Which of these 13 films that contain fluorine comes to an electron affinity of 2.06 eV within 0.10 eV? Candidates are taken one at a time, with HSE06@PBE calculations in GPAW. The geometries used here come from an earlier relaxation with PBEsol.

The table below gives the band gap of every candidate, taken from earlier calculations.

| candidate | crystal structure | film | band gap (eV) |
|---|---|---|---|
| Cd2HgF6(100) | Immm | 7.7 Å | 4.1 |
| KBrF6(11-20) | R-3 | 3.8 Å | 5.1 |
| LiAgF2(11-20) | P6_3/mmc | 7.3 Å | 3.6 |
| SrCaF4(11-20) | R-3m | 4.0 Å | 7.9 |
| ZrNF(001) | P2_1/c | 7.9 Å | 2.4 |
| BaZnAsF(100) | P4/nmm | 4.2 Å | 1.7 |
| BaIF(100) | P4/nmm | 4.6 Å | 5.0 |
| CsF(110) | rock salt | 8.4 Å | 6.2 |
| BaCa2F6(10-10) | P-3m1 | 3.5 Å | 7.9 |
| LiF(001) | rock salt | 4.0 Å | 8.7 |
| PbF2(010) | Pnma | 5.8 Å | 5.7 |
| BaSrNF(11-20) | R3m | 7.7 Å | 1.5 |
| NaF(001) | rock salt | 9.3 Å | 7.7 |

Previous results suggest that, for films that contain fluorine, the electron affinity is mostly smaller where the band gap is larger. Candidates are picked with this in mind. We begin with Cd2HgF6(100). Its electron affinity is calculated as 4.82 eV. As the result is above the target, the next candidate should have a larger band gap. LiF(001), at 8.7 eV, comes out at 0.77 eV. On a straight line through the last two results, the target would lie at a band gap of roughly 7.2 eV. Among the remaining candidates NaF(001) comes closest, with 7.7 eV. It gives 0.91 eV. Since that is too low, CsF(110) is run next for its smaller band gap (6.2 eV). It gives 0.66 eV. CsF(110) went the wrong way, contrary to the rule of thumb. Clearly band gap does not settle the matter on its own, and we carry on. As the result is below the target, the next candidate should have a smaller band gap. BaIF(100), at 5.0 eV, comes out at 2.04 eV. That matches the target of 2.06 eV. Search closed after five runs.